## Biaxial strain in the (100) plane and the mean nearest-neighbour distance of Zr2HfN3 (I4/mmm)

The question addressed here is at which biaxial strain in the (100) plane the mean nearest-neighbour distance of Zr2HfN3 (I4/mmm) comes to 2.267 Å, allowing a deviation of 0.003 Å. Calculations with PBEsol, run in Quantum ESPRESSO 7.5, are used to answer it. Runs can be carried out at -2, -1, 0, +1 and +2 % and at no other settings.

The first run, at 0 %, gives 2.244 Å. The result up to here was too low. Given that stretching a crystal usually moves its atoms apart, the appropriate next setting was +1 %, and it gave 2.255 Å. Drawing a straight line through the two most recent results puts the target at about +2.1 %. The closest setting that can be used is +2 %, which gives 2.267 Å. That result lies close enough to the target of 2.267 Å, and no further runs were needed.